# Searching over strain along [0001] under uniaxial stress for a target density in Ba3AsPO8 (R3m)

For Ba3AsPO8 (R3m) I wanted the strain along [0001] under uniaxial stress at which the density reaches 5.208 g/cm³, within 0.008 g/cm³. I searched for it with PBE calculations in VASP. Runs can be done at 0, +1.5, +3 and +4.5 % and at no other setting.

The search began at +4.5 %, with a result of 5.106 g/cm³. At this point the result was too low. It is known that stretching a crystal usually lowers its density, and that told me which side to search on. The next setting was +1.5 %, with a result of 5.193 g/cm³. The last step went the right way but not far enough, so I went on to 0 %. It gave 5.231 g/cm³. This search ended without a match. 0 % and +1.5 % are next to each other among the available settings, and their results enclose 5.208 g/cm³, yet both fall outside the tolerance. I record +1.5 % as the closest, with 5.193 g/cm³. Interpolating linearly between them puts the target at about +0.9 %.

The runs described above appear in the table below, earliest first.

```
strain (%)  density (g/cm³)
4.5                   5.106
1.5                   5.193
0                     5.231
```